Locating a crystal with a set transverse speed of sound among crystals of two elements

Among 11 crystals of two elements, a transverse speed of sound of 2.484 km/s, within 0.100 km/s, is sought. Each candidate is calculated in turn with PBEsol in the unnamed plane-wave code.

Values of the volume per atom, taken from earlier calculations, are listed for all candidates.

| candidate | structure | volume per atom (Å³) |
|---|---|---|
| WB2 | P6_3/mmc | 9.1 |
| Ge7Sn | Cm | 24.2 |
| CoCu3 | Cu3Au type | 11.1 |
| HgS | wurtzite | 25.4 |
| Ta6Al7 | R-3m | 15.9 |
| AlN | zinc blende | 10.5 |
| La2Se3 | P-3m1 | 28.8 |
| W2C | CdI2 type | 12.3 |
| V7Ni | I4/mmm | 12.6 |
| SiGe | NiAs type | 17.6 |
| GaBi | zinc blende | 31.8 |

Earlier results for crystals of two elements show that a larger volume per atom mostly goes with a lower transverse speed of sound. This guides the choice of candidates.

The search starts with AlN, which gives 6.050 km/s.

The value lies above the target, so GaBi is chosen for its larger volume per atom, 31.8 Å³. It yields 1.695 km/s.

The last two results, joined by a straight line, suggest a volume per atom of about 27.9 Å³. The nearest candidate still available is La2Se3 at 28.8 Å³. It gives 1.657 km/s.

Contrary to the rule of thumb, the result for La2Se3 moved away from the target, which shows that volume per atom is not all that counts. Since the value falls short, we try HgS, whose volume per atom is smaller at 25.4 Å³. It gives 1.439 km/s.

The result for HgS moved away from the target, against the rule of thumb, so volume per atom is not all that counts. Since the value is too low, SiGe is tried next for its smaller volume per atom of 17.6 Å³. It gives 2.519 km/s.

This is within the tolerance, and the search stops at this crystal after five runs.